# Screening of crystals of space group Cm that contain nitrogen for a chosen band gap

This section looks among 15 crystals of space group Cm that contain nitrogen for one whose band gap lies within 0.100 eV of 2.853 eV. Each candidate was calculated in turn with r2SCAN+rVV10 in VASP. The geometry of each crystal comes from a prior relaxation with PBE.

Below, each candidate is listed with its mean atomic mass, which is already known.

```
candidate     mean atomic mass (u)
AlW3Mo2N6                     71.2
In3SbAsN                      92.5
Sc2AlGaN4                     30.3
ScAlInN3                      38.1
YScAl8In2N12                  31.1
ScInN2                        46.9
AlWN2                         59.7
Al3Ga2InN6                    34.9
AlGaInN3                      42.3
WMoN2                         77.0
ScAl4InN6                     29.3
AlBN2                         16.5
HfWN                         125.4
TaWCN                         97.7
Nb5VN3                        61.9
```

Earlier results show a tendency among crystals of space group Cm that contain nitrogen: a higher mean atomic mass mostly goes with a smaller band gap. This served as a guide for the choice.

A first calculation for TaWCN gave 0.000 eV.

This is too low, so I turned to a crystal with a lower mean atomic mass: ScAl4InN6, whose mean atomic mass is 29.3 u. It gave 3.198 eV.

I estimated the required mean atomic mass at about 36.7 u with a straight line through the last two points. ScAlInN3, at 38.1 u, was the closest match left and gave 2.132 eV.

From the last two results, a linear estimate pointed to a mean atomic mass of about 32.1 u. Among the remaining candidates, YScAl8In2N12 was closest, with 31.1 u, and its result was 2.922 eV.

Its value matches the target of 2.853 eV within the tolerance, so this is the crystal I was looking for.